### Finding the pressure that gives Cu2O (Pn-3m) a specified maximum zone-centre phonon frequency without LO shift

For Cu2O (Pn-3m), the pressure is sought at which the maximum zone-centre phonon frequency without LO shift equals 648 cm⁻¹ within a tolerance of 3 cm⁻¹. The calculations are done with revPBE in VASP. The settings for which runs can be made are limited to 0, 2.5, 5 and 7.5 GPa. Values between or beyond these cannot be calculated.

The initial calculation at 0 GPa yields 585 cm⁻¹. The first run, at the extreme setting, gave a value that was too low, which leaves only one direction open. The run at 5 GPa comes next and yields 631 cm⁻¹. Taking the last two runs and assuming a straight line, the target is expected near 6.8 GPa. The nearest possible setting is 7.5 GPa, and it gives 650 cm⁻¹. This result is acceptable within the tolerance, which ends the search.